### Finding the biaxial strain in the (0001) plane at which Zn3CdTe4 (P3m1) reaches a target in-plane stress

In this section I look for the biaxial strain in the (0001) plane that brings the in-plane stress of Zn3CdTe4 (P3m1) to 2.16 GPa, within 0.20 GPa, with calculations done in VASP at the PBEsol level. Only the settings -2.4, -1.2, +1.2 and +2.4 % were available for the runs.

The first run, at -2.4 %, gives -2.42 GPa.

Physics gives a clear hint here: more stretching needs more tensile stress. With the value too low, the next setting to try was +1.2 %, and it produced 1.08 GPa.

A straight line through the last two runs reaches the target at about +2.3 %, so the next run was made at the nearest available setting, +2.4 %, which gives 2.05 GPa.

As this falls within the allowed deviation from 2.16 GPa, the search stopped here, having taken three runs in total.

All the runs discussed so far are summarised below in the sequence in which they were performed.

```
strain (%),in-plane stress (GPa)
-2.4,-2.42
1.2,1.08
2.4,2.05
```